## Search over biaxial strain in the (0001) plane for the band gap of Ga4As3P (R3m)

Calculations with PBE0 in the unnamed code determine the biaxial strain in the (0001) plane at which the band gap of Ga4As3P (R3m) comes to 1.81 eV, within 0.01 eV. The crystal structures were relaxed beforehand with PBE. Runs are available only at -0.5, 0, +0.5 and +1 %.

The search starts at 0 %, which gives 1.91 eV.

The value is above the target. To find the direction, a second run is made at +1 %, giving 1.70 eV.

By a straight line through the two latest values, the target lies at about +0.48 %. At +0.5 %, the nearest setting, the result is 1.81 eV.

The target of 1.81 eV is met within the tolerance, and the search is complete.

Below, each run appears in the order in which it was made.

```
strain (%)	band gap (eV)
0	1.91
1	1.70
0.5	1.81
```